The aim is to find the biaxial strain in the (001) plane at which SiO2 (rutile) has a density of 4.30 g/cm³, within 0.01 g/cm³. Each run is a PBEsol calculation in VASP. The choice of setting is restricted to -3, -2, -1 and 0 %.

A first calculation at -3 % yields 4.42 g/cm³.

The result so far is too high, and stretching a crystal usually lowers its density. This points to -1 %. Result: 4.29 g/cm³. This is within the tolerance, and the search ends after two runs.